**Finding the share of Te replaced by O that gives ZnTe (zinc blende) a target longitudinal speed of sound**

Which share of Te replaced by O brings the longitudinal speed of sound of ZnTe (zinc blende) to 4.86 km/s, within 0.10 km/s? The answer is sought with PBEsol in VASP. Calculations are available only at the following settings: 0, 25, 75 and 100 %.

The first run, at 25 %, gives 3.82 km/s. The result falls short of the target. A second run at 75 %, needed to find the direction, yields 4.80 km/s. This lies within the tolerance of the target, so the search ends after two runs.